## Strain along [0001] under uniaxial stress required for a given volume per atom of YAlO3 (R-3c)

For YAlO3 (R-3c), the strain along [0001] under uniaxial stress is varied until the volume per atom equals 10.33 Å³ within 0.02 Å³. Each run uses PET-OMat-S in UPET 0.3.1. The available settings are restricted to -3.6, -2.4, -1.2 and 0 %.

At 0 %, the first calculation yields 10.36 Å³.

−1.2 % is chosen next because the value so far is too high and stretching a crystal usually gives it more volume. It gives 10.28 Å³.

The target of 10.33 Å³ lies between the results for −1.2 % and 0 %, two neighbouring settings, but neither result is within the tolerance. The search ends without a match. The closest result is 10.36 Å³, from 0 %. A straight line between the two results reaches 10.33 Å³ at about −0.4 %.